The question is which of 11 crystals of three elements has a mean nearest-neighbour distance of 2.126 Å, within 0.020 Å. I answer it by calculating the candidates one after another with PET-OMAD-S in UPET. The following table lists the known mean atomic mass for each candidate.

```json
[
  {"candidate": "CdSe2C2", "structure": "Pc", "mean atomic mass (u)": 59},
  {"candidate": "Ta5NbRu6", "structure": "C2/m", "mean atomic mass (u)": 134},
  {"candidate": "Al4As3N", "structure": "I-42m", "mean atomic mass (u)": 43},
  {"candidate": "HfV2Si3", "structure": "Cmmm", "mean atomic mass (u)": 61},
  {"candidate": "Pt4SiGe3", "structure": "I4mm", "mean atomic mass (u)": 128},
  {"candidate": "HfTaB2", "structure": "P4/mmm", "mean atomic mass (u)": 95},
  {"candidate": "TaVC2", "structure": "P-6m2", "mean atomic mass (u)": 64},
  {"candidate": "Zr3N2O3", "structure": "Cmcm", "mean atomic mass (u)": 44},
  {"candidate": "WMoSe6", "structure": "P4/mmm", "mean atomic mass (u)": 94},
  {"candidate": "Sc2SO2", "structure": "P6_3/mmc", "mean atomic mass (u)": 31},
  {"candidate": "Rb2IBr", "structure": "P4/mmm", "mean atomic mass (u)": 94}
]
```

For crystals of three elements, the mean nearest-neighbour distance is mostly larger where the mean atomic mass is higher, according to earlier results. This guided my choice.

The first candidate is CdSe2C2, with a mean nearest-neighbour distance of 1.851 Å. The value is below the target. I therefore chose WMoSe6, with its higher mean atomic mass of 94 u, and got 2.438 Å. From a linear estimate over the last two runs, the mean atomic mass should be about 75 u. The closest remaining candidate is TaVC2 at 64 u, which gives 2.116 Å. This crystal is the one that matches the target of 2.126 Å, so the search is complete.